Finding the biaxial strain in the (001) plane at which KY2CuS4 (Cmcm) reaches a wanted minimum direct gap

Using SIESTA with PBE, we search for the biaxial strain in the (001) plane at which the minimum direct gap of KY2CuS4 (Cmcm) equals 1.14 eV, allowing 0.01 eV. We used structures previously relaxed at the PBEsol level. Runs can be performed at -1, -0.5, 0, +0.5 and +1 %, but not at any intermediate setting.

We start at 0 %, which gives 1.08 eV. Too low so far. To see which way to move, we add a run at −0.5 %, giving 1.05 eV. Fitting a straight line to the last two runs gives about +1.00 %. Running at +1 %, the nearest setting, yields 1.14 eV. With 1.14 eV at +1 %, the target of 1.14 eV is reached. In all, three runs were needed.